# TiGeO4 (I-4m2): adjusting biaxial strain in the (001) plane to reach a given mean nearest-neighbour distance

The task in this entry is to find the biaxial strain in the (001) plane at which the mean nearest-neighbour distance of TiGeO4 (I-4m2) comes to 1.8675 Å, with a tolerance of 0.0020 Å. I use PET-OMAD-S+D3(BJ) in UPET. The available settings are limited to -2.4, -1.2, 0, +1.2 and +2.4 %. No other settings can be run.

The run at +2.4 % comes first and gives 1.8982 Å.

I next try +1.2 %, because the current value is too high and stretching a crystal usually moves its atoms apart. The run gives 1.8952 Å.

The direction was right but the step too short. At 0 %, further on, the result is 1.8921 Å.

I keep going the same way, to −1.2 %, since the last step did not go far enough. It yields 1.8833 Å.

On a straight line through the last two runs the target lies at about −3.4 %, so I go to −2.4 %, the nearest setting on offer. It gives 1.8680 Å.

With this value inside the tolerance, the search is complete after five runs.